Using PET-OMAD-S in UPET 0.3.1, candidates among 9 crystals of three elements are calculated one by one until one has a mean nearest-neighbour distance within 0.030 Å of 2.361 Å.

Known in advance is the mean atomic mass of every candidate:

| candidate | structure | mean atomic mass (u) |
|---|---|---|
| ZrTaC2 | P-4m2 | 74 |
| Al3AsP2 | Imm2 | 36 |
| CdZnS2 | P3m1 | 60 |
| Na2LiF3 | P-3m1 | 18 |
| TaMo2B6 | P6/mmm | 49 |
| In2Ag2Au | I4mm | 128 |
| LuTi3N4 | Pm-3m | 47 |
| LiCoTe2 | R-3m | 80 |
| In3Sb2As | P3m1 | 110 |

Since earlier results for crystals of three elements mostly pair a higher mean atomic mass with a larger mean nearest-neighbour distance, this trend directs the search.

1. The first candidate is TaMo2B6, with a mean nearest-neighbour distance of 1.969 Å.
2. The result lies below the target, so LiCoTe2, whose mean atomic mass is higher at 80 u, is tried. It gives 2.656 Å.
3. Since the value is too high, the search moves to a lower mean atomic mass. The choice is CdZnS2 (60 u), which gives 2.373 Å.

That matches the target of 2.361 Å, and the search stops after three runs.